Task: find the strain along [001] under uniaxial stress at which the uniaxial stress of Ta2Ni (antifluorite) reaches 1.42 GPa, within 0.30 GPa. We answer this with PBEsol calculations in GPAW 26.7.0. Pick the setting from this list: -1.6, -0.8, +0.8 and +1.6 %. Other values cannot be run.

We start at −0.8 %. The result is −1.24 GPa.

The value so far is too low. Since more stretching needs more tensile stress, we move to +0.8 %. It gives 1.22 GPa. The result is within the tolerance. The search is done.